For In2Pt (antifluorite), we search for the pressure that brings the Fermi velocity to 11.61 ×10⁵ m/s. A result within 0.02 ×10⁵ m/s counts as a match. The method is PBEsol, and the program is GPAW. Only the following settings are possible for the runs: 0, 1, 2, 3 and 4 GPa.

The first run is at 0 GPa. It gives 11.50 ×10⁵ m/s. The search started at one end of the range, and the result was too low. That leaves only the settings on one side. I chose 2 GPa for the next run. The result was 11.66 ×10⁵ m/s. We draw a straight line through the last two results. It meets the target at about 1.4 GPa. So we run at 1 GPa, the closest available setting, and get 11.58 ×10⁵ m/s. Between 1 GPa and 2 GPa there is no other setting. The target of 11.61 ×10⁵ m/s lies between their results, but neither is within the tolerance. The closest is 1 GPa, with 11.58 ×10⁵ m/s. A linear estimate gives about 1.4 GPa.

Here are all the runs, from first to last.

```json
[
  {"pressure (GPa)": 0, "mean Fermi velocity (×10⁵ m/s)": 11.50},
  {"pressure (GPa)": 2, "mean Fermi velocity (×10⁵ m/s)": 11.66},
  {"pressure (GPa)": 1, "mean Fermi velocity (×10⁵ m/s)": 11.58}
]
```